### Dependence of the band gap of B3AsO6 (C2) on strain along [001] under uniaxial stress

Calculations with r2SCAN in VASP 6.6.1 are used to identify the strain along [001] under uniaxial stress that brings the band gap of B3AsO6 (C2) to 4.87 eV, within 0.01 eV. The set of permitted settings comprises 0, +1, +2 and +3 % and nothing beyond these.

A first calculation is carried out at 0 % and returns 5.14 eV. Because the initial run employed an extreme setting and its result exceeded the target, the search can continue in one direction only. The setting +2 % is taken next and yields 4.97 eV.

A straight line fitted to the last two values meets the target at approximately +3.2 %. The run at +3 %, the setting closest to this estimate, returns 4.87 eV. The target is thereby reached within the tolerance, and the search closes after three runs.

The table that follows lists each run in the order in which it was made.

```
strain (%)	band gap (eV)
0	5.14
2	4.97
3	4.87
```